A target minimum direct gap for NaCNO (R3m): search over the biaxial strain in the (11-20) plane

The minimum direct gap of NaCNO (R3m) is to be brought to 4.48 eV, within 0.01 eV. The required biaxial strain in the (11-20) plane is found by runs with PBEsol, done in Quantum ESPRESSO 7.5. Calculations can be carried out at -2, -1, 0, +1 and +2 %, and at no other settings.

First, 0 % is tried. It gives 4.57 eV. This is too high. From one run, the direction is not known. So a second run is made at +2 %. It gives 4.48 eV. The target of 4.48 eV is therefore reached within the tolerance. The search stops here.